This memo sets out a search among 15 crystals of space group F-43m for a maximum atomic spin moment of 2.02 μB within 0.10 μB, calculating one candidate at a time with PBE in CP2K. Before these calculations, all structures had been relaxed using PBEsol. For each candidate, the density of states near the Fermi level from previous calculations is tabulated below.

\begin{tabular}{lr}
\hline
candidate & DOS within 0.2 eV of the Fermi level (states/eV per atom) \\
\hline
MnAlAgPt & 0.43 \\
YNbFe4 & 0.71 \\
MnAgPtGe & 0.33 \\
MnNiAgGe & 0.44 \\
NbFeCoSi & 0.29 \\
MnFeAgGe & 0.47 \\
MnInNiAu & 0.54 \\
MnAgPtPb & 0.40 \\
Co4WMo & 1.51 \\
ScHfFe4 & 0.63 \\
TiCo4W & 1.49 \\
TiPt4Mo & 0.92 \\
ScHfMn4 & 1.08 \\
MnInNiPt & 0.59 \\
MnAgPtSn & 0.36 \\
\hline
\end{tabular}

In crystals of space group F-43m, earlier calculations show the maximum atomic spin moment tending to be smaller when the density of states near the Fermi level is higher. Candidates are chosen with this in mind.

Starting with TiPt4Mo, the maximum atomic spin moment comes out at 1.13 μB.

Next comes YNbFe4, chosen for its lower density of states near the Fermi level of 0.71 states/eV per atom because the last result was too low, and it yields 1.97 μB.

This crystal fits the target, and the search stops here.